Which strain along [0001] under uniaxial stress gives Si3N4 (P6_3/m) a band gap of 4.339 eV, to within 0.030 eV? Runs with PBE+D3 in SIESTA settle the question. The structures come from an earlier relaxation with PBEsol, not with the method used here. Only the settings -1.5, -0.75, 0, +0.75 and +1.5 % are available for runs.

Run one uses 0 % and returns 4.163 eV.

The value is below the target. A single run gives no direction, so you try +1.5 % next and get 3.828 eV.

A straight line through the last two runs reaches the target at about −0.79 %. The nearest available setting is −0.75 %, which gives 4.332 eV.

That meets the target within the tolerance. The search ends here, after three runs.